This search asks which share of Ta replaced by Nb gives TaS2 (R3m) a density of 6.40 g/cm³, within 0.10 g/cm³. The calculations are done with r2SCAN+D3(BJ) in VASP. Runs can be done at 0, 25, 50, 75 and 100 %, but not at any setting in between or beyond.

A first calculation at 50 % yields 5.73 g/cm³.

We are below the target, and with only one run we cannot say which way to go. Trying 75 % gives 5.10 g/cm³.

Drawing a straight line through the last two points puts the target near 23 %, so we run at 25 %, the closest setting available, and get 6.35 g/cm³.

That meets the target of 6.40 g/cm³. The search is complete after three runs.